Goal of this workflow: a strain normal to the plane of 0.55 % (within 0.10 %) for Si3GeSn2N8 (C2), reached by adjusting the biaxial strain in the (001) plane. Each run is a PET-OMat-S calculation in UPET. You can choose from -1.6, -0.8, +0.8 and +1.6 %. Other settings cannot be run.

Running at −1.6 % first, we obtain 1.01 %.

The current result is too high. It is known that a crystal that is stretched in a plane usually gets thinner across it, so the search continues with −0.8 %. This gives 0.51 %.

The result falls within the tolerance, which completes the search.